We sought, among 12 crystals that contain silicon, a crystal with an effective electron mass of 0.40 mₑ to within 0.01 mₑ. Candidates were calculated one after another with PBE+D3(BJ) using SIESTA. The crystal structures had previously been relaxed with PBEsol. As a starting point, the table below lists the band gap of each candidate as obtained in earlier calculations.

| candidate | band gap (eV) |
|---|---|
| Si3N4 (P6_3/m) | 4.12 |
| Si3Ge3N8 (R-3m) | 2.63 |
| SiGe3N4O2 (P1) | 3.31 |
| SiGe5N8 (R-3m) | 2.15 |
| SiGeSnN4 (Pm) | 1.81 |
| Mg3ZnSi4O12 (C2) | 4.27 |
| SiGe3O8 (C2/m) | 2.05 |
| Si2GeSnO8 (Pm) | 2.11 |
| SiGeSnN4 (P2_1/m) | 1.85 |
| Si4SnC5 (R3m) | 0.73 |
| Ge2SiN4 (Pm) | 3.05 |
| SiGe4SnN8 (Pm) | 1.94 |

For crystals that contain silicon, earlier results indicate that the effective electron mass is mostly larger where the band gap is larger. The search made use of this relation. The calculation for SiGe4SnN8, taken first, gives 0.26 mₑ. With the value below the target, the search moved to Si3N4, a crystal with a larger band gap (4.12 eV), which gives 0.50 mₑ. Fitting a straight line to the last two points, the target corresponds to a band gap near 3.21 eV. SiGe3N4O2, at 3.31 eV, is the nearest candidate left and yields 0.40 mₑ. This agrees with the target of 0.40 mₑ within the tolerance, so this crystal is the one sought, identified after three runs.